The question is which of 12 crystals that contain cobalt has a density of 3.496 g/cm³ within 0.300 g/cm³. To answer it, we calculate the density with SevenNet-l3i5 in SevenNet 0.13.0, taking the candidates one by one. The table below lists the mean atomic mass of every candidate, which is known in advance.

```
candidate	structure	mean atomic mass (u)
CoWP	Pnma	91
Al5Co	I4/mcm	32
Ga2FeCo	P2_1	64
CoRuSiGe	P2_1	65
Co2Ni2RuSi10	R-3m	41
DyFeCo4	P-6m2	76
TiCo4Mo	P-6m2	63
CoNiSi4	P4/mmm	38
MnCo2Ge	Heusler	61
CoPt2Si6	Immm	69
Co4Cu3Ag	I4/mmm	67
TaCo3	Cu3Au type	89
```

Since earlier results for crystals that contain cobalt mostly pair a higher mean atomic mass with a higher density, we can use the mean atomic mass to steer the search among these candidates. We start with MnCo2Ge, whose density comes out as 8.645 g/cm³. As the last result is too high, we pick Al5Co, whose mean atomic mass of 32 u is lower, and find 3.447 g/cm³. The result lies close enough to the target of 3.496 g/cm³, and this crystal is therefore the one sought.